## A screen of crystals of four elements by minimum direct gap

This brief searches 12 crystals of four elements for one whose minimum direct gap is 3.9 eV, to within 0.1 eV. Each candidate is calculated in turn with LAK, using VASP. Before these calculations, all structures were relaxed with PBEsol. The known values of the mean atomic mass for all candidates are as follows.

| candidate | structure | mean atomic mass (u) |
|---|---|---|
| ScIn3Cd2O8 | R-3m | 53.02 |
| SrTi2SnO6 | P4/mmm | 39.81 |
| AlIn4Sb2P3 | Cm | 82.27 |
| SrHfAl2O6 | P4/mmm | 41.61 |
| SrZrAl2O6 | R32 | 32.88 |
| Li2NbSbO6 | R-3 | 32.45 |
| Ba2TiPbO6 | P4/mmm | 62.57 |
| SrTiIn2O6 | R32 | 46.11 |
| Y2Pd2SiTe | R3m | 91.06 |
| Y3Sc2In3O12 | R3 | 44.65 |
| CaHfMoO6 | P312 | 45.61 |
| Ge4Sn2Te3Se3 | Cm | 95.64 |

Among crystals of four elements, a higher mean atomic mass mostly goes with a smaller minimum direct gap, according to earlier results. The search uses this to choose the next candidate. For Y2Pd2SiTe, the first candidate, the calculated minimum direct gap is 0.8 eV. The value falls short of the target, so the next choice is SrHfAl2O6, whose mean atomic mass is lower at 41.61 u. Its result is 3.4 eV. This is too low, so a crystal with a lower mean atomic mass is tried next: Li2NbSbO6, whose mean atomic mass is 32.45 u. It gives 4.0 eV. This crystal meets the target within the tolerance, which ends the search after three runs.